## Matching a wanted density within crystals of space group I4/mmm

Target: a density of 15.1 g/cm³, with a tolerance of 0.4 g/cm³, from a pool of 13 crystals of space group I4/mmm. We calculate candidates one by one with PBE in VASP.

This table gives the known mean atomic mass for every candidate.

<table>
<tr><th>candidate</th><th>mean atomic mass (u)</th></tr>
<tr><td>Zn2CdSe3</td><td>80.01</td></tr>
<tr><td>WSi4</td><td>59.24</td></tr>
<tr><td>Mg2GeN2</td><td>29.85</td></tr>
<tr><td>MnSn2</td><td>97.45</td></tr>
<tr><td>CsC2</td><td>52.31</td></tr>
<tr><td>Sn3TeS2</td><td>91.31</td></tr>
<tr><td>Mg3SnN2</td><td>36.61</td></tr>
<tr><td>Ga2Cl</td><td>58.30</td></tr>
<tr><td>AlC2</td><td>17.00</td></tr>
<tr><td>Pt2S</td><td>140.74</td></tr>
<tr><td>TaRu2</td><td>127.70</td></tr>
<tr><td>Ca2Sn2N</td><td>66.32</td></tr>
<tr><td>HgSi4</td><td>62.59</td></tr>
</table>

We can use what is known for crystals of space group I4/mmm. In earlier results, those with a higher mean atomic mass mostly had a higher density, so that is how we pick.

The first candidate is MnSn2, and its density comes out as 7.4 g/cm³. Too low. We move to a higher mean atomic mass and take Pt2S, with 140.74 u, which gives 15.3 g/cm³. That matches the target 15.1 g/cm³ within the tolerance, so this is the crystal we wanted.